The question here is at which biaxial strain in the (11-20) plane the strain normal to the plane of Al2Ga3InAs6 (P3m1) reaches 0.305 %, within 0.080 %. I answered it with GFN1-xTB calculations in tblite 0.8.0. We were limited to runs at -1, -0.5, +0.5 and +1 %.

A first run is made at -1 %. It gives 0.780 %. So far the result is too high. Since a crystal that is stretched in a plane usually gets thinner across it, the next setting should be -0.5 %. The run with -0.5 % gives 0.347 %. The target of 0.305 % is met within the tolerance. The search took two runs.